Search over biaxial strain in the (001) plane for a target mean nearest-neighbour distance of Li9BiSb2 (Immm)

At which biaxial strain in the (001) plane does the mean nearest-neighbour distance of Li9BiSb2 (Immm) reach 2.816 Å, within 0.002 Å? PBEsol calculations in SIESTA 5.4.2 answer this. Only -1.5, -0.75, 0, +0.75 and +1.5 % are available as settings for the runs.

At 0 %, the first result is 2.828 Å.

The value so far is too high. Since stretching a crystal usually moves its atoms apart, the next setting is -1.5 %, which gives 2.797 Å.

The linear estimate from the last two runs is about -0.58 %, so the next run is at -0.75 %, the closest available setting: 2.816 Å.

The result is close enough to 2.816 Å, and the search ends here.

Below are the runs described above, in order of execution.

```
strain (%),mean nearest-neighbour distance (Å)
0,2.828
-1.5,2.797
-0.75,2.816
```